Thickness of a film with (100) faces needed for a given density of states near the Fermi level in Si2GeC (P-4m2)

This search varies the thickness of a film with (100) faces for Si2GeC (P-4m2). The target is a density of states near the Fermi level of 0.196 states/eV per atom, give or take 0.010 states/eV per atom. The calculations use PBEsol in VASP. We can run at 5.2, 8.7, 12.2 and 15.6 Å. No other settings are possible.

A run at 5.2 Å comes first. It gives 0.358 states/eV per atom.

The first run sat at the edge of the available settings. Its value came out too high. All remaining candidates lie on one side, and 8.7 Å is next. It yields 0.202 states/eV per atom.

This result meets the target. The search stops after two runs.